Finding the strain along [11-20] under uniaxial stress that gives SiTe2 (CdI2 type) a chosen Fermi velocity

This section asks what strain along [11-20] under uniaxial stress brings the Fermi velocity of SiTe2 (CdI2 type) to 5.298 ×10⁵ m/s. A tolerance of 0.020 ×10⁵ m/s applies, and the calculations use r2SCAN+rVV10 in VASP 6.6.1. All calculations start from structures that had been relaxed with r2SCAN+D3(BJ). Runs can be carried out at -3, -1.5, 0, +1.5 and +3 %, and at no other setting.

The initial run is made at 0 % and gives 5.232 ×10⁵ m/s. The result lies below the target. A single run gives no direction, so the next run is at +3 %. This yields 5.109 ×10⁵ m/s. Drawing a straight line through the two latest points places the target near -1.6 %. The run is made at -1.5 %, the nearest available setting, and gives 5.302 ×10⁵ m/s. The target is reached at -1.5 %, where the value is 5.302 ×10⁵ m/s. Altogether three runs were made.